Cd (hcp): reaching a target volume per atom by varying the biaxial strain in the (0001) plane

Which biaxial strain in the (0001) plane gives Cd (hcp) a volume per atom of 22.086 Å³? A result within 0.050 Å³ counts as a hit. Runs are made with PBE in VASP 6.6.1. Only a fixed set of settings is available. These are -2, -1, 0, +1 and +2 %.

We start at +1 %. The result is 22.890 Å³. The last result was too high. The next step follows from the fact that stretching a crystal usually gives it more volume. We therefore try 0 %. The run gives 22.709 Å³. The result moved toward the target and stopped short. The next setting is −1 %, further on. It yields 22.370 Å³. The last two runs give a linear estimate of about −1.8 %. The nearest available setting is −2 %. There we get 22.103 Å³. The result agrees with 22.086 Å³ within the tolerance. The search ends after four runs.